This search went through 9 point defects in crystals that contain yttrium to find one with a defect formation energy of 9.43 eV, within 0.60 eV, with the defect formation energy obtained for each candidate in turn from PET-OMat-S+D3(BJ) calculations in UPET. Before the search began, we collected the outward shift of the neighbours of each candidate from earlier calculations, as shown in the table.

\begin{tabular}{lrrr}
\hline
candidate & crystal structure & defect & mean outward shift of neighbours (Å) \\
\hline
Y3Au3Sb4 & I-43d & Au-on-Sb antisite, cell of 40 atoms & 0.06 \\
YSc2InN4 & I-4m2 & Sc-on-In antisite, cell of 32 atoms & -0.07 \\
YSc2N3 & C2/m & Sc vacancy (site 1 of 2), cell of 23 atoms & 0.14 \\
YSc4N5 & C2/m & Sc vacancy (site 2 of 2), cell of 29 atoms & 0.17 \\
Y2Sc3N5 & R-3m & N vacancy (site 2 of 3), cell of 29 atoms & 0.10 \\
YPtBi & half-Heusler & Y vacancy, cell of 23 atoms & 0.10 \\
LaYAl2O6 & R32 & Y vacancy, cell of 39 atoms & 0.23 \\
YGa2InO6 & R3 & Y-on-In antisite, cell of 40 atoms & 0.04 \\
Cs2NaYF6 & Fm-3m & Cs vacancy, cell of 29 atoms & 0.05 \\
\hline
\end{tabular}

The choice of the next candidate followed earlier results for point defects in crystals that contain yttrium, in which a larger outward shift of the neighbours was mostly accompanied by a higher defect formation energy.

We started with the Au-on-Sb antisite in Y3Au3Sb4, which gave 1.03 eV. The value fell short of the target, so the search turned to a crystal with a larger outward shift of the neighbours, the Sc vacancy in YSc4N5 at 0.17 Å. The result was 9.50 eV. With this result close enough to 9.43 eV, the search among the crystals was complete.